From a set of 12 crystals of four elements, a crystal with a band gap of 2.3 eV (tolerance 0.2 eV) is sought. The calculations are carried out with GLLB-SC in GPAW, for one candidate at a time. All structures used here were previously relaxed with LDA. Each candidate is listed below with its previously known mean atomic mass.

| candidate | mean atomic mass (u) |
|---|---|
| Rb4Ca3CdCl12 (Im-3m) | 50.00 |
| Bi2Sb2Te5Se (P1) | 137.85 |
| ZnCdSeS (P3m1) | 72.21 |
| SiGeN2O (Cm) | 28.95 |
| Sc3AlIn2N6 (C2/m) | 39.63 |
| InCuPI (R3m) | 84.06 |
| BaCaTi2O6 (P4/mmm) | 36.91 |
| Mg3Cd4HgSe8 (Pm) | 84.68 |
| AlInAsP (R3m) | 61.92 |
| BaSrTi2O6 (Fm-3m) | 41.67 |
| ZrHf2TiO8 (Pm) | 52.01 |
| Y4Te4SeS (Imm2) | 97.71 |

For crystals of four elements, previous results show a tendency for the band gap to be smaller where the mean atomic mass is higher. This is used to guide the search. For the first candidate, BaSrTi2O6, the calculation yields 3.9 eV. Too high, so ZnCdSeS is tried next, with a higher mean atomic mass of 72.21 u. Its result is 2.4 eV. This crystal therefore meets the target of 2.3 eV within the tolerance and is the one sought.